### Selecting from crystals of four elements by minimum direct gap

Which of 15 crystals of four elements has a minimum direct gap of 1.44 eV, within 0.10 eV? We calculate the minimum direct gap for one candidate at a time, with r2SCAN in the unnamed code.

We already know the volume per atom of every candidate from earlier calculations. Here they are.

```json
[
  {"candidate": "Mg2AlAgSe4", "structure": "I-42m", "volume per atom (Å³)": 25.47},
  {"candidate": "Sr2ZrPbO6", "structure": "Fm-3m", "volume per atom (Å³)": 14.64},
  {"candidate": "ZrHf2SnSe8", "structure": "I-42m", "volume per atom (Å³)": 24.24},
  {"candidate": "ZnAlSbSe", "structure": "R3m", "volume per atom (Å³)": 26.24},
  {"candidate": "YAl2GaN4", "structure": "I4/mmm", "volume per atom (Å³)": 10.56},
  {"candidate": "MgSc2GeO6", "structure": "P2_1/c", "volume per atom (Å³)": 9.97},
  {"candidate": "Mg3Zn2Hg3Se8", "structure": "Cmm2", "volume per atom (Å³)": 26.50},
  {"candidate": "YSc2Ga2N5", "structure": "Imm2", "volume per atom (Å³)": 11.41},
  {"candidate": "Al2Ga2InAs5", "structure": "Imm2", "volume per atom (Å³)": 23.87},
  {"candidate": "KAgSb2S4", "structure": "C2", "volume per atom (Å³)": 27.59},
  {"candidate": "Mg2Cd2TeSe3", "structure": "P3m1", "volume per atom (Å³)": 29.28},
  {"candidate": "K3NaTe2O8", "structure": "P-3m1", "volume per atom (Å³)": 17.34},
  {"candidate": "TaAlPb2O6", "structure": "Pmm2", "volume per atom (Å³)": 12.25},
  {"candidate": "NaLiAl2Se4", "structure": "C222_1", "volume per atom (Å³)": 25.55},
  {"candidate": "Sr2ZrTiO6", "structure": "Amm2", "volume per atom (Å³)": 13.31}
]
```

We draw on earlier results for crystals of four elements. In these, a larger volume per atom mostly means a smaller minimum direct gap. That steers the choice. First we calculate Sr2ZrTiO6. We get 3.62 eV. We need a lower value, so we move to a larger volume per atom. Mg2AlAgSe4 has 25.47 Å³ and gives 2.46 eV. Too high. Mg2Cd2TeSe3 has a larger volume per atom, 29.28 Å³. Its result is 1.50 eV. This crystal fits the target of 1.44 eV. We end the search here.